Question: at which thickness of a hydrogen-capped film with (11-20) faces does the band gap of Ge (P6_3/mmc) come to 1.01 eV, within 0.05 eV? I answer it with PBEsol calculations in GPAW. My choice is limited to 6, 8, 10 and 12 Å.

At 6 Å the result is 1.88 eV. Since the first run sat at an extreme setting and gave too high a value, only one direction is left to search. The next run used 8 Å. It gave 1.34 eV. Closer, not there yet. I continue to 10 Å and get 1.02 eV. That meets the target of 1.01 eV, and I end the search.

Below are all runs, in the order in which I ran them.

| thickness (Å) | band gap (eV) |
|---|---|
| 6 | 1.88 |
| 8 | 1.34 |
| 10 | 1.02 |